For Al2Au (antifluorite) we seek the pressure that brings its mean nearest-neighbour distance to 2.588 Å, allowing a tolerance of 0.002 Å. The calculations are run with PBEsol in VASP. We are restricted to the settings 0, 1.5, 3 and 6 GPa, since runs are possible at these and at no others.

At 0 GPa the calculation gives 2.599 Å.
As the current value is too high and pressure usually brings the atoms closer together, the search moves to 3 GPa. This gives 2.577 Å.
From a linear estimate, about 1.5 GPa should hit the target. The closest available setting is 1.5 GPa, and its result is 2.588 Å.
The value is now close enough to 2.588 Å, and no further runs are needed.